# The bulk modulus across crystals with the zinc-blende structure: a search for a set value

Which of 13 crystals with the zinc-blende structure has a bulk modulus of 98 GPa, within 5 GPa, is determined by calculating the bulk modulus of one candidate at a time with PET-MAD-S 1.6 in UPET.

For each candidate, the mean nearest-neighbour distance from earlier calculations is given in the following table.

\begin{tabular}{lr}
\hline
candidate & mean nearest-neighbour distance (Å) \\
\hline
SiSn & 2.6106 \\
InSb & 2.8322 \\
ZnS & 2.3342 \\
BP & 1.9660 \\
GaBi & 2.7527 \\
InAs & 2.6426 \\
NaF & 2.1973 \\
AlAs & 2.4602 \\
BeSe & 2.2361 \\
AgSe & 2.5548 \\
BeS & 2.1084 \\
CuBr & 2.4455 \\
TaC & 2.0860 \\
\hline
\end{tabular}

The selection relies on a trend seen in earlier results for crystals with the zinc-blende structure: a larger mean nearest-neighbour distance mostly accompanies a lower bulk modulus.

For the first candidate, TaC, the bulk modulus comes out as 225 GPa.

This is above the target, so a crystal with a larger mean nearest-neighbour distance is taken next: GaBi, with a mean nearest-neighbour distance of 2.7527 Å. It gives 43 GPa.

From the last two results, a linear estimate locates the target at a mean nearest-neighbour distance of about 2.5512 Å. AgSe, at 2.5548 Å, is the closest candidate left and gives 59 GPa.

A linear estimate from the last two results puts the target near a mean nearest-neighbour distance of 2.0724 Å. The nearest remaining candidate is BeS (2.1084 Å), which yields 95 GPa.

This meets the target within the tolerance, and the crystal sought is thus identified.